# Screening crystals of space group P1 for a target band gap

The search covers 8 crystals of space group P1, with a target band gap of 4.1 eV and a tolerance of 0.2 eV. The band gap of one candidate at a time is calculated with r2SCAN in the unnamed code. Prior to these calculations, the structures were relaxed with PBEsol.

For every candidate, the mean atomic mass is known in advance, as listed here.

```
candidate,mean atomic mass (u)
MgZn3Si4N8,27.80
Ti2NbVO8,30.63
In4B2As5P,73.87
Si6Ge3Sn2C,52.99
Cs4ZrHfI7Br5,116.07
SiGe2SnO8,35.00
ZrHf2Si3N8,46.04
Mg4Si2GeSnN8,28.55
```

Earlier results for crystals of space group P1 show that a higher mean atomic mass mostly comes with a smaller band gap. This trend guides the choice of candidates.

1. The calculation for ZrHf2Si3N8, chosen first, gives a band gap of 3.1 eV.
2. With the result too low, the search turns to a lower mean atomic mass. Mg4Si2GeSnN8, with 28.55 u, gives 3.2 eV.
3. The result is too low. The next candidate, MgZn3Si4N8, has a lower mean atomic mass (27.80 u) and gives 4.0 eV.

This lies inside the tolerance, which identifies this crystal as the one sought.